At which biaxial strain in the (001) plane does the volume per atom of Zr2HfTiN4 (Pmm2) reach 11.09 Å³, within 0.04 Å³? Calculations with MACE-MPA-0 in MACE answer this. The data set covers -3, -1.5, 0, +1.5 and +3 % and no other settings.

The first run, at 0 %, gives 11.51 Å³. The last value was too high. It is known that stretching a crystal usually gives it more volume. The next run therefore uses −1.5 %, and the result is 11.30 Å³.

A straight line through the last two runs reaches the target at about −3.0 %. The nearest available setting is −3 %. It gives 11.11 Å³. The target is met within the tolerance. The search ends after three runs.